We looked for a crystal among 11 point defects in crystals that contain nitrogen whose change in volume per atom is 2.39 %, with a tolerance of 0.20 %. Each candidate was calculated in turn with PET-OMAD-S in UPET. From earlier calculations we already know the distance to the site's neighbours for every candidate. These values are shown here:

```
candidate  crystal structure                      defect  mean distance to neighbours (Å)
HfMoN2                 P-6m2                       25% V                             2.12
NbMo2CN2               P-6m2   O-doped, cell of 24 atoms                             2.21
WN                   WC type   P-doped, cell of 36 atoms                             2.33
HfN                rock salt  Lu-doped, cell of 54 atoms                             2.29
Ti4CN                   Cmmm  Mo-doped, cell of 24 atoms                             2.09
Ti2AlN              P6_3/mmc   B-doped, cell of 32 atoms                             2.12
ZrHfN2                  R-3m  Mo-doped, cell of 28 atoms                             2.29
Zr2CN                  P-6m2   O-doped, cell of 32 atoms                             2.43
TaNbCN                  Pmm2  Pb-doped, cell of 32 atoms                             2.47
NbN                NiAs type                      25% Ta                             2.19
ZrTi3N4                Pm-3m  Mo-doped, cell of 32 atoms                             2.12
```

Earlier results for point defects in crystals that contain nitrogen show that those with a larger distance to the site's neighbours mostly have a larger change in volume per atom. We used this to guide which candidate to try.

First we calculated HfMoN2 with 25% V: −1.61 %. The result is too low. O-doped Zr2CN, with a distance to the site's neighbours of 2.43 Å, is a candidate with a larger distance to the site's neighbours, and it gives 0.03 %. This is lower than we want, so we went to Pb-doped TaNbCN, whose distance to the site's neighbours of 2.47 Å is larger. We get 2.53 %. This matches 2.39 % within the tolerance, so the search is over.